At which biaxial strain in the (110) plane does the mean nearest-neighbour distance of AlBP2 (P-4m2) hit 2.1043 Å, within 0.0008 Å? We find out by running PBEsol calculations in Quantum ESPRESSO. We can run the calculations at -2.25, -1.5, -0.75 and 0 % and at no other settings.

First up is 0 %, giving 2.1094 Å. So far the result is too high. We know that stretching a crystal usually moves its atoms apart, so that points to −0.75 % as the next setting. It gives 2.1038 Å.

Close enough to the target of 2.1043 Å, so we are done after two runs. Exactly 2.1043 Å would fall at about −0.683 %, going by interpolation between the runs.